Using PBEsol in VASP, the maximum zone-centre phonon frequency without LO shift is calculated candidate by candidate until one of the 8 crystals of four elements comes within 30 cm⁻¹ of 442 cm⁻¹. The table below lists the volume per atom of each candidate, taken from earlier calculations.

| candidate | volume per atom (Å³) |
|---|---|
| Cs2TaNbO6 (Pmm2) | 17.700 |
| Ta2NbCN2 (P-6m2) | 10.846 |
| ZnSiAsP (P3m1) | 20.306 |
| CdPb2SeS2 (P-3m1) | 24.423 |
| NaCeTi2O6 (Fm-3m) | 11.371 |
| In4As2PN (Cm) | 23.848 |
| Ba2CaMoO6 (Fm-3m) | 14.629 |
| CdHg3Te3Se (Pmm2) | 32.985 |

Within crystals of four elements, earlier results point to a lower maximum zone-centre phonon frequency without LO shift for those with a larger volume per atom, in most cases. This serves as a guide in the search.

1. The search begins with CdPb2SeS2, which gives 238 cm⁻¹.
2. With the result too low, Cs2TaNbO6 follows, having a smaller volume per atom of 17.700 Å³. It gives 866 cm⁻¹.
3. By a linear estimate from the last two results, the target corresponds to a volume per atom of about 22.239 Å³. Among those left, In4As2PN is nearest with 23.848 Å³. It gives 451 cm⁻¹.

This crystal is the one that was looked for, found after three runs.